**Locating a crystal with a specified minimum optical phonon frequency among crystals of four elements**

To find a crystal among 12 crystals of four elements with a minimum optical phonon frequency of 33 cm⁻¹, within 4 cm⁻¹, the candidates were calculated one by one with PET-OMat-S, using UPET 0.3.1. The bulk modulus of each candidate was already known from earlier calculations and is listed below.

| candidate | structure | bulk modulus (GPa) |
|---|---|---|
| InAgSeS | Cc | 46.99 |
| Al4CdAs4Se | R3m | 61.74 |
| Ti4Co4NiRu | P4/mmm | 170.11 |
| LaCoCuSi2 | I-4m2 | 110.73 |
| ZnCd2Hg2Se5 | Imm2 | 44.80 |
| TiTaSi2Ge2 | C2 | 145.17 |
| BeCd5Te4Se2 | P3m1 | 39.49 |
| Al3NiCuRh | Amm2 | 152.00 |
| Al4Ni3Cu2Pt | P3m1 | 138.44 |
| Zr2InCdNi | Cmmm | 95.15 |
| Ta4WCN4 | P3m1 | 332.67 |
| FeNiPtMo | P4mm | 220.49 |

Previous results for crystals of four elements indicated that the bulk modulus and the minimum optical phonon frequency mostly rose together, with a higher bulk modulus usually meaning a higher minimum optical phonon frequency. This informed the selection.

1. Starting with FeNiPtMo, the minimum optical phonon frequency was found to be 106 cm⁻¹.
2. The value exceeded the target, and BeCd5Te4Se2, whose bulk modulus of 39.49 GPa was lower, was calculated next. It gave 21 cm⁻¹.
3. A straight line through the last two results placed the target at a bulk modulus of about 65.04 GPa. Of the remaining candidates, Al4CdAs4Se came nearest, with 61.74 GPa, and gave 36 cm⁻¹.

The search therefore ended with this crystal, which came within the tolerance of the target.